Adjusting the biaxial strain in the (001) plane to set the mean nearest-neighbour distance of Y2BiO2 (I4/mmm)

To determine at which biaxial strain in the (001) plane the mean nearest-neighbour distance of Y2BiO2 (I4/mmm) comes to 2.454 Å (within 0.001 Å), we performed a series of LDA calculations with CP2K 2026.2. Runs can be carried out only at -0.75, 0, +0.75 and +1.5 %, with no intermediate settings.

The search starts at 0 % with a result of 2.447 Å. It is known that stretching a crystal usually moves its atoms apart. As the value reached so far is too low, the search moves to the side this points to, where +1.5 % gives 2.462 Å. According to a linear estimate from the last two runs, the target is reached at about +0.70 %. At +0.75 %, the closest available setting, we find 2.454 Å. Since this is within the tolerance, the search is complete after three runs.